The search covers 8 films with (110) faces. Electron affinity is calculated successively with PBEsol in GPAW until a value within 0.1 eV of 4.2 eV is found. The table lists the band gap of every candidate, taken from earlier calculations.

```
candidate      crystal structure              film  band gap (eV)
CsBrF(110)                I4/mmm             9.1 Å           2.65
C(110)                   diamond  13.8 Å, H-capped           2.02
TaNO(110)                   C2/m             7.4 Å           2.38
HgTe(110)            zinc blende             6.9 Å           0.78
BP(110)              zinc blende            20.8 Å           0.26
Sb2AsS2(110)                C2/m            11.0 Å           0.28
ZnCd2Te3(110)             Cmc2_1             4.4 Å           2.43
BaTe(110)              rock salt            14.8 Å           1.27
```

Earlier results for films with (110) faces show that those with a larger band gap mostly have a smaller electron affinity. This guides the choice of candidates.

ZnCd2Te3(110) is calculated first. Result: 3.3 eV. The value is too low. C(110), whose band gap is smaller at 2.02 eV, is calculated next and gives 1.0 eV. For C(110), the deviation from the target increased despite the trend in band gap. The rule of thumb does not hold in every case. Since the value is below the target, BP(110) is chosen for its smaller band gap (0.26 eV). Result: 5.2 eV. A straight line through the last two results puts the target at a band gap of about 0.68 eV. Of the candidates left, HgTe(110) comes nearest, at 0.78 eV, and it gives 4.1 eV. Search complete: this crystal meets 4.2 eV.